Search for BaCaZr2O6 (P4/mmm): at what pressure is the band gap equal to 5.17 eV, within 0.01 eV? Each run is an HSE06@PBE calculation in GPAW. Structures were relaxed with PBE before these calculations. Runs are available only at 0, 2.5, 5 and 10 GPa.

First run: 0 GPa, giving 5.09 eV. The first run sat at an extreme setting and came out too low. That leaves settings on one side only. 5 GPa is next. It gives 5.15 eV. The last step moved toward the target but stopped short. A run further on, at 10 GPa, gives 5.20 eV. Settings 5 GPa and 10 GPa bracket the target of 5.17 eV. Both miss the tolerance. 5 GPa comes closest, with 5.15 eV. The target would be reached at about 7.0 GPa on a straight line between them.

The table below gives every run described above, in order.

\begin{tabular}{lr}
\hline
pressure (GPa) & band gap (eV) \\
\hline
0 & 5.09 \\
5 & 5.15 \\
10 & 5.20 \\
\hline
\end{tabular}